Search among 8 crystals of space group P4mm for a transverse speed of sound of 2.53 km/s, tolerance 0.05 km/s. Method: PET-OMat-S in UPET, one candidate per run.

The search starts from the known mean atomic mass of each crystal, listed here.

```json
[
  {"candidate": "MnCo2Pd", "mean atomic mass (u)": 69.81},
  {"candidate": "Co2NiCu4Pt", "mean atomic mass (u)": 78.23},
  {"candidate": "VWSi3Ge", "mean atomic mass (u)": 65.28},
  {"candidate": "MnFe3Ni2Pd2", "mean atomic mass (u)": 69.09},
  {"candidate": "Al3NiRhRu", "mean atomic mass (u)": 57.27},
  {"candidate": "NbAlCoNi", "mean atomic mass (u)": 59.38},
  {"candidate": "GaCoAgAu", "mean atomic mass (u)": 108.37},
  {"candidate": "HfCrW2N2", "mean atomic mass (u)": 104.36}
]
```

For crystals of space group P4mm, earlier results show a trend: those with a higher mean atomic mass mostly have a lower transverse speed of sound. The search uses this. Al3NiRhRu is calculated first and gives 3.74 km/s. Above target. Next candidate: Co2NiCu4Pt, whose mean atomic mass is higher at 78.23 u. Result: 2.55 km/s. This is the crystal in question, and the search is done.